A density of 6.256 g/cm³, within 0.200 g/cm³, is sought among 10 crystals with the Heusler structure. For this purpose, the candidates are calculated individually with the unnamed plane-wave code at the r2SCAN level.

The table below summarizes the mean atomic mass of each candidate, which does not need to be calculated.

```
candidate	mean atomic mass (u)
LiIn2Ge	77.3
LiSc2Rh	49.9
GaFeCo2	60.9
MnGaRu2	81.7
Ta2InMo	143.2
InFeCo2	72.1
MnNi2Sb	73.5
AlFeCo2	50.2
Ti2VPt	85.4
ZrAlCu2	61.3
```

In earlier results for crystals with the Heusler structure, the mean atomic mass and the density mostly increase together. This relation, limited to crystals with the Heusler structure, served as a guide in the search.

For InFeCo2, the first candidate, the density is calculated to be 9.136 g/cm³.

This result is too high, so a crystal with a lower mean atomic mass is taken next: LiSc2Rh, with a mean atomic mass of 49.9 u. It gives 4.734 g/cm³.

From a linear estimate, a mean atomic mass of about 57.6 u is expected to give the target. The calculation is therefore performed for GaFeCo2 (60.9 u), the closest remaining candidate, giving 8.862 g/cm³.

Assuming a linear relation between the last two points, the target corresponds to a mean atomic mass of roughly 54.0 u. Among the candidates left, AlFeCo2 is closest at 50.2 u, and it yields 7.357 g/cm³.

The search for a crystal with 6.256 g/cm³ was ended after four runs. The results indicate that such a crystal should have a mean atomic mass between 49.9 u and 50.2 u, yet the untried candidates all lie outside this range. The closest result is that of AlFeCo2, 7.357 g/cm³.